I ask which of 8 crystals of space group P4/nmm has a density of 6.94 g/cm³, within 0.09 g/cm³, and calculate the density for one candidate at a time with r2SCAN+D3(BJ) in the unnamed plane-wave code. The mean atomic mass of each candidate is already known and is listed below.

| candidate | mean atomic mass (u) |
|---|---|
| LaTe2 | 131.4 |
| CaClF | 31.5 |
| ZnCuSn2O4 | 53.8 |
| ScBiS2O | 66.8 |
| LaIO | 93.9 |
| SrClF | 47.4 |
| BaCdPF | 74.9 |
| BaClF | 63.9 |

In earlier results for crystals of space group P4/nmm, crystals with a higher mean atomic mass mostly had a higher density. I rely on this when picking the next candidate. I start with SrClF and obtain 4.03 g/cm³. That is too low, so I turn to a crystal with a higher mean atomic mass: LaTe2, whose mean atomic mass is 131.4 u. It gives 6.88 g/cm³. This is the crystal I was looking for.